The aim is to find the pressure at which the mean nearest-neighbour distance of CsLuTi2O6 (Amm2) reaches 2.0092 Å, within 0.0003 Å. Calculations with SevenNet-l3i5 in SevenNet are used to answer this. Calculations are available only at the settings 0, 1.5, 3, 4.5 and 6 GPa.

Starting at 0 GPa, the calculation produces 1.9963 Å.

The result of the first run, made at an end of the range, is too low. Only settings on one side are left, and 3 GPa comes next, giving 2.0068 Å.

The last step went in the right direction but not far enough, so the next run is made further on, at 4.5 GPa. It gives 2.0084 Å.

The value moved toward the target without reaching it. Continuing in the same direction, a run at 6 GPa gives 2.0092 Å.

This meets the target of 2.0092 Å within the tolerance, and the search concludes after four runs.